# Finding the thickness of a film with (001) faces that gives TiSi2 (Fddd) a chosen work function

The question is which thickness of a film with (001) faces brings the work function of TiSi2 (Fddd) to 3.85 eV, within 0.02 eV. Runs with PBEsol in Quantum ESPRESSO are used to find it. Only the settings 4.3, 6.4, 8.5 and 10.6 Å are accessible in the calculations.

The search begins at 4.3 Å, which gives 4.07 eV.

The first run was made at an extreme setting. Its result was too high. This left only the settings on one side as candidates. The next choice was 6.4 Å, which gave 3.85 eV.

This value is within the tolerance. The search ends after two runs.